# Effective hole mass among crystals of two elements

The aim is to identify, among 11 crystals of two elements, a crystal whose effective hole mass is 0.419 mₑ within 0.020 mₑ. Calculations with PW91 in GPAW 26.7.0 are performed on one candidate at a time. Previous calculations have established the minimum direct gap of each candidate, and these values are summarized in the table.

```
candidate    structure  minimum direct gap (eV)
TiO2          fluorite                     1.81
CaSe         rock salt                     3.01
SrSe         rock salt                     2.84
AlN          rock salt                     5.39
ZrO2          fluorite                     3.78
MgSe         rock salt                     2.44
GaP        zinc blende                     1.45
GeTe               R3m                     0.77
HfO2          fluorite                     3.76
ZnTe       zinc blende                     1.09
ZnS        zinc blende                     1.99
```

Prior results for crystals of two elements suggest that the effective hole mass is mostly larger where the minimum direct gap is larger, and the search makes use of this relation.

1. For GeTe, the first candidate, the effective hole mass is found to be 0.213 mₑ.
2. The value lies below the target. The next candidate is therefore ZnS, with a larger minimum direct gap of 1.99 eV, and its calculation yields 0.363 mₑ.
3. A linear estimate based on the last two calculations gives a minimum direct gap of approximately 2.45 eV. The search continues with MgSe, whose minimum direct gap of 2.44 eV is the nearest available, and obtains 0.353 mₑ.
4. For MgSe, the result moved away from the target in spite of the rule of thumb. Evidently the minimum direct gap is not all that matters, and further candidates are considered. As the result is too low, SrSe is chosen next, its minimum direct gap of 2.84 eV being larger. It produces 0.437 mₑ.

This crystal thus satisfies the condition of the search, which ends here.